This search looks for the share of Ni replaced by Fe at which the density of MnCoNi6 (P4/mmm) comes to 8.00 g/cm³, within 0.03 g/cm³, using MEAM in LAMMPS. The available runs cover 0, 16.7, 50 and 83.3 % and no other settings.

Starting at 0 %, the calculation gives 8.69 g/cm³. An extreme setting gives the first value, and that value is too high. The search therefore continues on the one remaining side with 50 %, which returns 8.22 g/cm³. A straight line through the last two runs reaches the target at about 73 %. The nearest available setting is 83.3 %, which gives 7.99 g/cm³. With the result inside the tolerance around the target of 8.00 g/cm³, the search finishes after three runs.